**Adjusting share of Pb replaced by Sn to reach a chosen lattice parameter c in Pb6TeSe2S3 (C2/m)**

Goal for Pb6TeSe2S3 (C2/m): find the share of Pb replaced by Sn that gives a lattice parameter c of 12.1542 Å, to within 0.0020 Å. Runs are done in VASP at the PBEsol level. The available settings are 0, 33.3, 66.7, 83.3 and 100 %, and no others can be run.

At 83.3 % the result is 11.9011 Å. Since the value is too low and the trend is unknown, a test run follows at 66.7 %: 11.9879 Å. The last two runs, joined by a straight line, put the target near 35 %. Next is 33.3 %, the nearest available, with 12.1538 Å. Target reached, and the search ends after three runs.